Among 15 crystals of space group R-3, we look for one with a density of 3.64 g/cm³, within 0.20 g/cm³. The density is calculated with PBE in the unnamed code for one candidate after another.

Before any calculation, we already know the mean atomic mass of each candidate, as listed below.

| candidate | mean atomic mass (u) |
|---|---|
| LiMg6Mo | 31 |
| Zr2HfS6 | 61 |
| NbMo2Te6 | 117 |
| HfSn2Se6 | 99 |
| ZrPdTe3 | 116 |
| SiGe6 | 66 |
| PtBF6 | 40 |
| InB3 | 37 |
| Sb | 122 |
| Zr | 91 |
| Sc | 45 |
| Hf2SnSe6 | 106 |
| C | 12 |
| Pd2PtS6 | 67 |
| In6As | 109 |

Earlier results for crystals of space group R-3 show that those with a higher mean atomic mass mostly have a higher density. We use this to guide the choice. Starting with PtBF6, we obtain 6.30 g/cm³. Since we are above the target, we choose a crystal with a lower mean atomic mass. C, at 12 u, gives 3.53 g/cm³. We have found it: C, with 3.53 g/cm³, after two runs.